Among 16 crystals that contain calcium, I looked for one with a band gap of 2.447 eV to within 0.200 eV. The calculations were done with LAK in VASP 6.6.1, one candidate at a time. The crystal structures were relaxed beforehand with a different method, r2SCAN.

The table below gives the known mean atomic mass of each candidate.

| candidate | structure | mean atomic mass (u) |
|---|---|---|
| CaRhO3 | Cmcm | 38 |
| BaCaTi2O6 | P4/mmm | 37 |
| CaSnPb2 | P4/mmm | 143 |
| Ca3Hf3Cd2C2 | P-4m2 | 90 |
| CaCN2 | R-3m | 20 |
| BaCaSn2O6 | P4/mmm | 51 |
| CaSiAsP | I2_12_12_1 | 44 |
| Ca2TaBiO6 | P4/mmm | 57 |
| BaCaZr2O6 | P4/mmm | 46 |
| BaCaPd4As4 | I4/mmm | 90 |
| CaSO4 | Cmcm | 23 |
| CaZrPd4P4 | C2/m | 68 |
| BaCaHf2O6 | P4/mmm | 63 |
| Ba3Sr2CaO6 | P-62m | 60 |
| CaInGe | P-62m | 76 |
| CaMgHN | I-4m2 | 20 |

What helps here is that, for crystals that contain calcium, earlier results show a higher mean atomic mass mostly going with a smaller band gap. I picked candidates on that basis.

Starting with CaZrPd4P4, the result was 0.000 eV. Too low, so the search moved to a lower mean atomic mass. The next candidate, BaCaTi2O6 with 37 u, gave 2.449 eV. That matches the target of 2.447 eV within the tolerance, so this is the crystal I was looking for. It took two runs to find it.